Search over biaxial strain in the (111) plane for a target c-axis lattice thermal conductivity at 300 K in AlAs (zinc blende)

For AlAs (zinc blende) we set out to find the biaxial strain in the (111) plane at which its c-axis lattice thermal conductivity at 300 K reaches 87.75 W/(m K), within 0.40 W/(m K), by calculation with PET-MAD-S 1.6+D3(BJ) in UPET 0.3.1. The calculations could only be carried out at -2, -1, +1 and +2 %, so the answer has to be read from these settings.

The first run, at -2 %, gave 93.39 W/(m K).

Since the first result was too high and had come from a setting at the edge of the range, every remaining candidate lay on a single side of it. The search moved to -1 %, and this run gave 91.63 W/(m K).

A linear estimate from the latest two points places the target at roughly +1.2 %, and the run at the nearest setting, +1 %, returned 87.87 W/(m K).

The result matches the target of 87.75 W/(m K) within the tolerance, and with three runs made the search was finished.